Our task concerns AuSn (NiAs type). We look for the pressure at which its volume per atom is 22.2 Å³, within 0.1 Å³. The calculations use PBE+D3(BJ) and run in CP2K. Only the following settings can be chosen for a run: 0, 2, 4 and 6 GPa.

We begin at 0 GPa. The first run gives 23.1 Å³.

The current value is too high. Here the physics helps, since pressure lowers the volume per atom. The next setting is therefore 4 GPa. It gives 22.2 Å³. The result is close enough to the target of 22.2 Å³. We can stop the search now.